### Matching a target formation energy within crystals of four elements

This entry records a search among 12 crystals of four elements for a formation energy of -1.205 eV/atom, within 0.100 eV/atom. I run PBEsol in VASP 6.6.1 for one candidate at a time. I list the volume per atom of each candidate here, as known from earlier calculations.

| candidate | structure | volume per atom (Å³) |
|---|---|---|
| Al2GaIn3Sb6 | Cm | 31.779 |
| Mg3CdSeS3 | P3m1 | 23.943 |
| NaScZr2O6 | Pmm2 | 13.804 |
| HfTi2Pb3O9 | Cmm2 | 13.034 |
| TiRuBi2O6 | C2/m | 12.280 |
| Li2NbBiS6 | R-3 | 20.509 |
| CaLiAlF6 | P312 | 11.594 |
| Na2Mn3P2Cl2 | C2/c | 17.769 |
| CoPdPt6Si8 | Pm | 14.377 |
| Si10GeSn4C | Cm | 21.775 |
| KLiTa2O6 | Fm-3m | 12.438 |
| NaAgAu2F8 | I422 | 14.241 |

The choice is guided by earlier results for crystals of four elements, where a larger volume per atom has mostly come with a higher formation energy.

1. The first run, on Al2GaIn3Sb6, gives -0.077 eV/atom.
2. That is too high, so I take a crystal with a smaller volume per atom: Mg3CdSeS3, with 23.943 Å³. It gives -1.169 eV/atom.

The result is close enough to -1.205 eV/atom, which makes this the crystal I was after.